Which share of As replaced by P gives PdAs2 (C2/c) a mean nearest-neighbour distance of 2.4068 Å, within 0.0080 Å? Calculations with LDA in the unnamed plane-wave code will tell us. Our options for the calculation are 0, 25, 50, 75 and 100 %. Any answer has to be one of these.

Our first run is at 75 %, and it returns 2.2556 Å. Lower than we want. A single run can't show the direction, so we take 50 % next and get 2.3082 Å. Put a straight line through the last two results and it crosses the target around 3 %. The closest setting on offer is 0 %, which gives 2.4056 Å. So we are within the tolerance of the target and can stop here.